### Finding the pressure at which Ca2ZrHfS6 (R3) has the desired minimum direct gap

The aim is to find the pressure at which the minimum direct gap of Ca2ZrHfS6 (R3) comes to 1.566 eV, within 0.010 eV. Calculations with RPBE in VASP are used for this. The crystal structures had been relaxed beforehand with a different method, PBE. Runs may be made at 0, 2, 4 and 8 GPa. No other settings are possible.

A first run is made at 0 GPa. It gives 1.669 eV.

Since the first run was made at an extreme setting and returned a value that was too high, the search can continue in one direction only. The next run used 2 GPa and gave 1.636 eV.

By a linear estimate from the last two runs, the target lies near 6.2 GPa. The closest available setting, 8 GPa, gives 1.533 eV.

Since the results at 2 GPa and 8 GPa bracket the target, 4 GPa is taken next. The result is 1.603 eV.

Since 4 GPa and 8 GPa are neighbours among the available settings and bracket the target of 1.566 eV without either meeting the tolerance, no suitable setting exists. The better of the pair is 8 GPa, which gives 1.533 eV. A linear fit between the two results puts the crossing at about 6.1 GPa.